We look among 15 crystals of four elements for a band gap of 3.729 eV within 0.200 eV, calculating one candidate after another with r2SCAN+D3(BJ)-ATM+SOC in the unnamed plane-wave code. From earlier calculations, the candidates have the following volumes per atom.

```
candidate     structure  volume per atom (Å³)
ThLaW2B8           Amm2                  11.4
H4CN2O             Pnma                   8.0
ZnBeTeSe             P1                  22.4
Zn3Be3TeSe5          Cm                  20.6
TeH4CN2            Pnma                  13.7
Al4Te2SeS          P3m1                  27.3
H4CSN2           Pmc2_1                  10.7
In4Te2SeS          P3m1                  32.0
Li2ZrTeO6            R3                  10.6
Ga4Te2SeS          P3m1                  26.9
H4SeCN2          Pmc2_1                  11.8
Zn3Be3Te4Se2         P1                  23.3
CdCu2GeTe4        I-42m                  28.3
CdAg2GeTe4        I-42m                  31.8
Al2GaInN4         P-6m2                  11.5
```

Earlier results for crystals of four elements show that those with a larger volume per atom mostly have a smaller band gap. This guides the choice.

For TeH4CN2, tried first, the band gap comes out at 2.858 eV.

Too low. Next is Li2ZrTeO6, whose volume per atom is smaller (10.6 Å³). Result: 3.791 eV.

This is the crystal sought. The search took two runs.